## Screening crystals of space group R3m that contain nitrogen for a target maximum zone-centre phonon frequency without LO shift

Among 12 crystals of space group R3m that contain nitrogen, we searched for one with a maximum zone-centre phonon frequency without LO shift of 983 cm⁻¹, within 20 cm⁻¹, calculating one candidate at a time with UPET at the PET-MAD-S 1.6 level. The following table collects the mean nearest-neighbour distances of the candidates, which are known from earlier calculations.

```
candidate,mean nearest-neighbour distance (Å)
Al3B2As2N3,1.8247
Y2ScAlN4,2.2810
GaB4Sb2N3,1.7175
ZrHf2Ti2N5,2.2002
Ge2SnN4,1.9786
TiNb4C2N3,2.1858
B4Sb2PN,1.9263
YAlGa2N4,2.1486
Al2In3Sb4N,2.5612
Al3In2Sb4N,2.4965
GaBAsN,1.7944
Al2GaIn2N5,1.9497
```

For crystals of space group R3m that contain nitrogen, earlier results indicate that the maximum zone-centre phonon frequency without LO shift is mostly lower where the mean nearest-neighbour distance is larger. We use this to guide the choice.

For the first candidate, Al3In2Sb4N, the calculation gives 711 cm⁻¹. The value lies below the target, and the next candidate, TiNb4C2N3, has a smaller mean nearest-neighbour distance of 2.1858 Å. It yields 609 cm⁻¹. For TiNb4C2N3, the result moved away from the target rather than toward it, indicating that more than the mean nearest-neighbour distance is at play. Being too low, this led us to a candidate with a smaller mean nearest-neighbour distance, namely GaB4Sb2N3 (1.7175 Å), for which the calculation gives 1140 cm⁻¹. A linear estimate from the last two results places the target near a mean nearest-neighbour distance of 1.8560 Å. The closest remaining candidate is Al3B2As2N3, with 1.8247 Å. It gives 971 cm⁻¹. This matches the target of 983 cm⁻¹ within the tolerance, so this crystal is the one in question.